## Target maximum gap near the Fermi level: a search among point defects in crystals that contain boron

Search over 12 point defects in crystals that contain boron. Target maximum gap near the Fermi level: 2.09 eV within 0.10 eV. Each candidate is a separate PBE calculation in the unnamed plane-wave code.

The following table gives the change in volume per atom of each candidate. All values come from earlier calculations.

| candidate | crystal structure | defect | change in volume (%) |
|---|---|---|---|
| ScB3O6 | C2 | Pb-doped, cell of 40 atoms | 4.00 |
| AlBP2 | P3m1 | Sc-doped, cell of 36 atoms | 0.68 |
| BSb | zinc blende | Be-doped, cell of 32 atoms | 1.09 |
| Al3BN4 | Cmc2_1 | Ge-doped, cell of 64 atoms | 2.13 |
| BAs | zinc blende | Si-doped, cell of 54 atoms | 1.79 |
| AlGaB4N6 | Cm | Pb-doped, cell of 72 atoms | 3.18 |
| BN | wurtzite | C-doped, cell of 72 atoms | 0.40 |
| AlGaBAs3 | P3m1 | Si-doped, cell of 54 atoms | -0.21 |
| B2PN | P-4m2 | 12.5% S | -0.17 |
| InBO3 | R-3c | Si-doped, cell of 40 atoms | 3.21 |
| Ba3BAsO3 | P6_3/mmc | 5.56% F | 0.13 |
| AlB2P3 | Cmc2_1 | Si-doped, cell of 72 atoms | -0.40 |

Guide for this search: among point defects in crystals that contain boron, those with a larger change in volume per atom mostly have a larger maximum gap near the Fermi level. This comes from earlier results. Starting candidate: Pb-doped ScB3O6, with 3.10 eV. That is too high. Next comes a crystal with a smaller change in volume per atom: Si-doped InBO3, at 3.21 %. It gives 2.15 eV. This crystal fits. The search is complete after two runs.